Runs with MEAM in LAMMPS 22 Jul 2025 are used to pin down the pressure at which the density of Pd (fcc) equals 12.219 g/cm³, to within 0.030 g/cm³. Worth bearing in mind that runs are limited to 0, 2.5, 5 and 7.5 GPa.

First run at 0 GPa: 12.017 g/cm³. Because pressure raises the density, and the current value is too low, 2.5 GPa is the setting to try next. It gives 12.166 g/cm³. That step helped but fell short, and the next run goes on to 5 GPa. Result: 12.307 g/cm³. Closing this one unmatched. 2.5 GPa is the closest result (12.166 g/cm³), but like its neighbour it sits outside the tolerance. Since 12.219 g/cm³ lies between the results for 2.5 GPa and 5 GPa, a straight-line estimate puts it at about 3.4 GPa.

Table of runs below, listed in the order they were carried out.

| pressure (GPa) | density (g/cm³) |
|---|---|
| 0 | 12.017 |
| 2.5 | 12.166 |
| 5 | 12.307 |